Matching a target net spin moment per atom within a set of crystals that contain nitrogen

The task is to identify, among 10 crystals that contain nitrogen, a crystal whose net spin moment per atom equals 1.73 μB within 0.05 μB. Calculations are performed with PBE in GPAW 26.7.0 for one candidate at a time.

For each candidate, the mean nearest-neighbour distance is already known from previous calculations, as the table shows.

| candidate | structure | mean nearest-neighbour distance (Å) |
|---|---|---|
| Cr3PtN | Pm-3m | 2.0779 |
| HfCr2N3 | I4/mmm | 2.0648 |
| TiNbVN3 | Imm2 | 2.1031 |
| CrRuN2 | P3m1 | 1.8970 |
| Mn2Co2N | Cmmm | 1.9145 |
| Mn3NiN | P-4m2 | 2.0526 |
| Fe4N | P-43m | 1.7929 |
| Mn3GaN | Pm-3m | 2.0490 |
| AlFePN | P3m1 | 2.0291 |
| Co4N | Pm-3m | 2.0206 |

Earlier results for crystals that contain nitrogen show that those with a larger mean nearest-neighbour distance mostly have a smaller net spin moment per atom, and this guides the choice of the next candidate. The first candidate is Mn3GaN, for which the net spin moment per atom comes out as 0.60 μB. The result is below the target, so we continue with CrRuN2, a candidate with a smaller mean nearest-neighbour distance (1.8970 Å), and obtain 0.54 μB. Contrary to the guiding rule, CrRuN2 moved the result away from the target, indicating that more than the mean nearest-neighbour distance is involved. We continue with the remaining candidates. To raise the value toward the target, a crystal with a smaller mean nearest-neighbour distance is chosen next: Fe4N, at 1.7929 Å, which gives 1.74 μB. This lies within the tolerance around the target of 1.73 μB, so this crystal is the one sought, found after three runs.